# Searching among crystals that contain vanadium for a crystal with a chosen volume per atom

Among 11 crystals that contain vanadium, one with a volume per atom of 16.230 Å³ within 0.400 Å³ is sought. The calculations use MACE-MPA-0 in MACE, one candidate at a time.

The table gives the known mean atomic mass of every candidate.

```
candidate,structure,mean atomic mass (u)
VCo2MoSi2,Pmn2_1,53
V3Ge,Pm-3n,56
VZnF5,C2/c,30
TiTaV2O8,Pm,38
HfVAlC,P-6m2,67
VMoSi,half-Heusler,58
HfVO4,P-42_1m,49
TaVSe5,I4mm,90
Zr3VRu3Si2,P-62m,76
VSn2,Fddd,96
HfTiV2O8,Immm,38
```

The choice of candidates draws on earlier results for crystals that contain vanadium, in which those with a higher mean atomic mass mostly show a larger volume per atom.

A first calculation on TiTaV2O8 yields 11.110 Å³. The value lies below the target. A candidate with a higher mean atomic mass is needed. HfVO4, at 49 u, gives 11.541 Å³. Since the result is too low, VMoSi is chosen next for its higher mean atomic mass of 58 u, and it gives 16.386 Å³. The search is complete after three runs, since this crystal meets the target.